The aim is to find, among 11 crystals that contain hafnium, a crystal with a mean nearest-neighbour distance of 2.1126 Å, accepted within 0.0200 Å. Each candidate is calculated separately with PBEsol, using the unnamed plane-wave code. The candidates are listed below together with their mean atomic mass, which does not need to be calculated.

| candidate | mean atomic mass (u) |
|---|---|
| HfMoSi (Ima2) | 100.84 |
| HfTi3N4 (C2/m) | 47.26 |
| SrHfTiPbO6 (I-4) | 61.72 |
| HfO2 (I4_1/amd) | 70.16 |
| HfSi4Ge3O16 (P1) | 31.86 |
| HfTaN2 (Amm2) | 96.86 |
| HfNbMoC (P-6m2) | 94.84 |
| HfTa3Se8 (Pmmm) | 112.76 |
| Hf3W5N8 (Pmm2) | 97.92 |
| HfNi3 (R-3m) | 88.64 |
| HfTi2TaO8 (Cmm2) | 48.60 |

Among crystals that contain hafnium, a higher mean atomic mass has mostly gone with a larger mean nearest-neighbour distance in earlier results. This trend guides the choice of candidates.

The first crystal to be calculated is HfTi2TaO8, and the result is 1.9772 Å. The last result falls short of the target, so SrHfTiPbO6 is calculated next, with a higher mean atomic mass of 61.72 u. It gives 2.1023 Å. With this result inside the tolerance, the crystal is identified, and the workflow stops after two runs.